The aim is to find the strain along [100] under uniaxial stress at which Si3SnO8 (Cmmm) attains a volume per atom of 8.808 Å³ (tolerance 0.010 Å³). Calculations with PBEsol in VASP are used to answer this. The runs were restricted to -1.2, 0, +1.2 and +2.4 %, and no other settings can be evaluated.

The first run, at +2.4 %, gives 9.038 Å³.

At this stage the result is too high. It is known that stretching a crystal usually gives it more volume. The search therefore moves to +1.2 %, where the value is 8.959 Å³.

From the last two runs, a linear estimate puts the target at approximately -1.1 %. The nearest setting that can be used is -1.2 %, which gives 8.809 Å³.

With this result inside the tolerance, the search stops.

Table of all runs, listed in the order of execution:

<table>
<tr><th>strain (%)</th><th>volume per atom (Å³)</th></tr>
<tr><td>2.4</td><td>9.038</td></tr>
<tr><td>1.2</td><td>8.959</td></tr>
<tr><td>-1.2</td><td>8.809</td></tr>
</table>